Target shear modulus within a group of crystals that contain lead

Question: which of 16 crystals that contain lead has a shear modulus of 7.6 GPa, within 0.9 GPa? The shear modulus is calculated with PET-MAD-S 1.6 in UPET 0.3.1, one candidate at a time.

The mean nearest-neighbour distance of each candidate is known from earlier calculations. The table lists them.

```
candidate           mean nearest-neighbour distance (Å)
Si5Pb3 (P3m1)                                    2.4899
Pb3Te2S (I4/mmm)                                 3.0763
Sc3PbC (Pm-3m)                                   2.4620
Ge5Pb3 (R3m)                                     2.6286
LiPbAs (P4_2/mmc)                                2.6273
Pb2SeS (R-3m)                                    3.0231
PdSn2Pb2 (P2/c)                                  2.8455
In3Ag3PbSb (Pm)                                  2.8302
Si3Ge5Pb2 (R3m)                                  2.4859
CaPbF4 (P4/mmm)                                  2.4278
La2Au2GePb (P3m1)                                2.8986
Pb2SbBr (P4/mmm)                                 3.1557
SrAl3Ge3Pb2H3 (R3)                               2.1149
SnPb3SeS3 (Pm-3m)                                3.0010
PbF2 (fluorite)                                  2.5671
Pb2SbCl (P3m1)                                   3.0595
```

For crystals that contain lead, earlier results indicate that the shear modulus is mostly lower where the mean nearest-neighbour distance is larger. The search uses this to decide which candidate to try.

1. The first candidate is Pb2SeS. Its shear modulus is 24.6 GPa.
2. Too high, so the search moves to a larger mean nearest-neighbour distance. Pb2SbBr has 3.1557 Å and gives 6.9 GPa.

This is the one that was looked for, with the target of 7.6 GPa met.